For SiO2 (P6_222), the question is which biaxial strain in the (10-10) plane brings the volume per atom to 13.716 Å³, within 0.020 Å³. Runs with SCAN in VASP settle it. Calculations are available only at the following settings: -1, 0, +1 and +2 %.

The first run, at 0 %, gives 13.598 Å³. It helps here to recall that stretching a crystal usually gives it more volume. The value obtained so far is too low, so the next run uses +1 %, on the side this indicates, and yields 13.727 Å³. The result meets the target of 13.716 Å³ within the tolerance, which ends the search after two runs. Exactly 13.716 Å³ would lie, by interpolation between the runs, at about +0.91 %.